# Search over biaxial strain in the (0001) plane for a target Fermi velocity of Cu2TeSe (P-6m2)

Using PBE in Elk 10.4.9, I searched for the biaxial strain in the (0001) plane at which Cu2TeSe (P-6m2) has a Fermi velocity of 6.12 ×10⁵ m/s, within 0.01 ×10⁵ m/s. My runs can be set up at -3, -2, -1 and 0 % and nowhere else.

A first calculation at −1 % gives 6.10 ×10⁵ m/s. That is too low, and one run does not show which way to go, so I made a second run at −3 %. It gives 5.87 ×10⁵ m/s. The last step went the wrong way, so I ran 0 %, on the other side. It gives 6.16 ×10⁵ m/s. The target of 6.12 ×10⁵ m/s lies between the results for −1 % and 0 %, two neighbouring settings, but neither result is within the tolerance. The closer of the two is −1 %, with 6.10 ×10⁵ m/s. A straight line between the two results reaches 6.12 ×10⁵ m/s at about −0.7 %.

The runs described above are listed below in chronological order.

| strain (%) | mean Fermi velocity (×10⁵ m/s) |
|---|---|
| −1 | 6.10 |
| −3 | 5.87 |
| 0 | 6.16 |